## Setting biaxial strain in the (0001) plane so that GaP (R-3m) has the wanted minimum direct gap

We look for the biaxial strain in the (0001) plane that brings the minimum direct gap of GaP (R-3m) to 1.011 eV, within 0.020 eV, calculating each setting with PBE in CP2K. The settings available for the runs are -1.5, -0.75, 0, +0.75 and +1.5 %, and no others.

At 0 %, the first result is 1.101 eV.

Since the value is too high and one run cannot tell the direction, we also run at -1.5 %. The result is 1.297 eV.

Following a straight line through the two latest results, the target should lie near +0.69 %. The run at +0.75 %, the nearest setting, gives 1.008 eV.

The result matches the target within the tolerance, so we stop here.